The question is at which share of Os replaced by Fe the lattice parameter c of In3Os (P4_2/mnm) reaches 7.225 Å, within 0.010 Å. I answered it with PBEsol calculations in VASP 6.6.1. The setup allows runs at 0, 25, 50 and 100 % and at no other settings.

At 0 %, the first run gives 7.302 Å. With the first run at the limit of the range giving a value that was too high, every remaining setting lies on one side of it. Next in line was 25 %, which gave 7.258 Å. Drawing a straight line through the last two results puts the target near 44 %. I ran the nearest setting, 50 %, and got 7.222 Å. That is within the tolerance of the target, so the search ends here.